Candidates: 9 crystals that contain carbon. Target Young's modulus 92.83 GPa ± 20.00 GPa. One calculation per candidate, WC, SIESTA 5.4.2.

From earlier calculations, volume per atom is already available for each candidate:

| candidate | structure | volume per atom (Å³) |
|---|---|---|
| SiC | rock salt | 8.4 |
| NbC | rock salt | 11.1 |
| CaAl2C2 | P2/m | 14.6 |
| Si7C | P-43m | 17.4 |
| HfC | zinc blende | 15.6 |
| SiC | P6_3mc | 10.5 |
| HfC | rock salt | 12.3 |
| TiC | rock salt | 10.0 |
| SiC7 | P-43m | 7.0 |

For crystals that contain carbon, earlier results give a trend: where the volume per atom is larger, the Young's modulus is mostly lower. The choice of candidates follows this.

Run 1, SiC (P6_3mc): Young's modulus 438.29 GPa.

Above target. The next candidate, HfC (zinc blende), has a larger volume per atom of 15.6 Å³ and returns 66.02 GPa.

Estimate by straight line: volume per atom ≈ 15.2 Å³. Next CaAl2C2 (14.6 Å³): 141.82 GPa.

End of search, no crystal found. Bounds on volume per atom implied by the results and the guiding rule: 14.6 Å³ to 15.6 Å³. No untried candidate lies inside these bounds. Closest: HfC (zinc blende) (66.02 GPa).